Among crystals of space group P3m1, a crystal with the wanted minimum direct gap

Out of 16 crystals of space group P3m1, we want the one with a minimum direct gap of 2.82 eV within 0.10 eV. The minimum direct gap comes from HSE06@PBE calculations in GPAW 26.7.0, done candidate by candidate. Before these calculations, all structures had been relaxed with PBEsol. Each candidate's mean atomic mass is known in advance and given below.

| candidate | mean atomic mass (u) |
|---|---|
| ZnCdSnTe3 | 113.2 |
| Zn6Cd2SeS7 | 57.5 |
| LaLuY2O6 | 58.8 |
| MgPbSe2 | 97.4 |
| YAl3Ga2N6 | 32.8 |
| MgZnTeSe | 74.1 |
| YZnAgP2 | 64.8 |
| AlGa7N8 | 39.2 |
| MgCd5S6 | 64.9 |
| Zn2Pb2SeS3 | 90.0 |
| Mg2Zn3PbTe6 | 101.5 |
| Cd3HgS4 | 83.3 |
| Be3HgSe2S2 | 56.2 |
| MgZn2SeS2 | 49.7 |
| ZrHgCO | 80.0 |
| NaYSO | 40.0 |

Earlier results for crystals of space group P3m1 show that those with a higher mean atomic mass mostly have a smaller minimum direct gap. We use this to guide the choice among the candidates. The first candidate is MgCd5S6. Its minimum direct gap comes out as 2.32 eV. The result is below the target. We move to a lower mean atomic mass and pick Be3HgSe2S2 (56.2 u), which gives 2.42 eV. To bring the value up we choose a lower mean atomic mass: MgZn2SeS2 has 49.7 u and gives 2.86 eV. That is close enough to 2.82 eV, and this crystal is the one we were after.